We look for the share of Ir replaced by Rh at which Ir (fcc) has a density of states near the Fermi level of 1.230 states/eV per atom. A deviation of up to 0.020 states/eV per atom is accepted. Each run is a PBE calculation with VASP 6.6.1. The list of possible settings is fixed: 0, 25, 50, 75 and 100 %. Runs at other settings are not possible.

At 25 %, the first calculation gives 1.125 states/eV per atom. Too low so far. We do not yet know which way to move, so we test 50 %. This gives 1.233 states/eV per atom.

That is within the tolerance of the target. The search ends here. Interpolated between the runs, the setting for exactly 1.230 states/eV per atom is about 49.3 %.